Calculations with the unnamed plane-wave code, using PBEsol, are performed candidate by candidate in order to find which of 15 films with (110) faces has an ionisation energy of 5.91 eV, within 0.20 eV. Earlier calculations give the band gap of each candidate, as listed in the table below.

```
candidate      crystal structure                   film  band gap (eV)
In2Ge2O7(110)               C2/m                 15.7 Å           1.66
LaNiBi(110)         half-Heusler                  9.4 Å           0.38
SiGe(110)            zinc blende        5.9 Å, H-capped           1.44
MgVO3(110)                  Cmcm                 18.6 Å           0.42
AlGaInP3(110)             C222_1                  5.3 Å           1.04
In2AsP(110)                    –  9 Å, P at the surface           0.89
AlP(110)             zinc blende                  7.7 Å           1.33
CdGeAs2(110)               I-42d                 12.6 Å           0.58
Cs3AlF6(110)               Fm-3m                 13.0 Å           5.15
HfO2(110)                 P2_1/c                  3.6 Å           3.98
YSc3InN5(110)               I4mm                  4.6 Å           0.84
Cu2SiS3(110)              Cmc2_1                 16.3 Å           1.06
Sc2Si2O7(110)               C2/m                 10.1 Å           4.24
ZrO2(110)                 P2_1/c                 10.9 Å           3.72
GeSe2(110)                  Pa-3                  9.6 Å           0.50
```

Which candidate to try is decided with reference to films with (110) faces, for which earlier work shows that a larger band gap is mostly accompanied by a higher ionisation energy. The first candidate is Cs3AlF6(110), whose ionisation energy comes out at 6.50 eV. As the result exceeds the target, the next candidate should have a smaller band gap. Sc2Si2O7(110), with 4.24 eV, yields 7.24 eV. Contrary to the rule of thumb, Sc2Si2O7(110) has moved away from the target, and so the band gap cannot be the only factor. We carry on with the remaining candidates. The next candidate, In2Ge2O7(110), has a smaller band gap, namely 1.66 eV, since the last result was too high. Its value is 7.41 eV. The calculation for In2Ge2O7(110) runs counter to the rule of thumb and takes the result further from the target. Clearly, the band gap is not the whole story, and the search continues. Being too high, the result points towards a smaller band gap. The choice falls on LaNiBi(110) (0.38 eV), which gives 3.40 eV. On a linear estimate from the last two results, the target corresponds to a band gap of roughly 1.18 eV. The closest remaining candidate is Cu2SiS3(110), at 1.06 eV, which yields 5.38 eV. The two most recent results, taken as lying on a straight line, indicate a band gap of approximately 1.24 eV. AlP(110), with 1.33 eV, is closest to this and yields 5.79 eV. The result agrees with the target of 5.91 eV to within the tolerance, so this crystal is the one required.